The ionisation energy of 10 films that contain boron is to be calculated with r2SCAN in VASP, one candidate at a time, until one meets 6.66 eV within 0.10 eV. The calculations start from structures that had already been relaxed with PBEsol.

For each candidate, the band gap has already been calculated, and these values are collected in the following table.

```
candidate           crystal structure                    film  band gap (eV)
AlB2N3(110)                         –  8 Å, Al at the surface          0.334
AlBAs2(11-20)                     R3m                   7.4 Å          0.931
Al5B2N7(110)                        –  11 Å, B at the surface          1.740
B2PN(11-20)                      P3m1                  10.1 Å          0.666
AlInB2Sb4(010)                     Cm                   8.1 Å          0.485
In2BSb3(100)                     Imm2                   6.3 Å          0.171
BP(110)                   zinc blende                  19.2 Å          0.617
InBAsP(11-20)                    P3m1                   3.7 Å          1.256
Al3In2B5N10(11-20)                  –  7 Å, In at the surface          0.930
LaBO3(010)                          –   8 Å, O at the surface          4.045
```

Among films that contain boron, a larger band gap has mostly gone with a higher ionisation energy in earlier results, which helped direct the search.

The first calculation, for AlInB2Sb4(010), yields 4.84 eV. With the result too low, the search moves to Al5B2N7(110), whose band gap of 1.740 eV is larger, and obtains 6.71 eV. That places it within the tolerance, and the search concludes after two runs.